We're looking among 11 crystals that contain nitrogen for one with a minimum direct gap of 1.9 eV, to within 0.1 eV. We work through them one by one, using LDA (VWN) in FLEUR. The atomic positions and cells were relaxed with PBEsol first. We already have the mean atomic mass for every candidate, listed below.

```
candidate  structure  mean atomic mass (u)
ScAl2GaN4      P-42m                  28.1
GaAl3N4        Pm-3m                  25.8
Y2GaN3        I4/mmm                  48.3
Si5SnN8         R-3m                  26.5
GaAlN2        P4/mmm                  31.2
MgSiN2         I-42d                  20.1
Y2ScInN4         R3m                  49.2
YAlN2       I4_1/amd                  36.0
InAlN2        P4/mmm                  42.5
YScAlN3         Imm2                  33.8
Sc2AlInN4     P4/mmm                  36.0
```

In crystals that contain nitrogen, the trend from earlier results is that the minimum direct gap is mostly smaller where the mean atomic mass is higher. We'll let that guide the choice. Our first calculation is for Sc2AlInN4, and it gives 0.7 eV. Too low. Next is GaAl3N4, whose mean atomic mass is lower at 25.8 u, and it gives 1.8 eV. This one meets the target of 1.9 eV within the tolerance, which makes it the crystal we were after.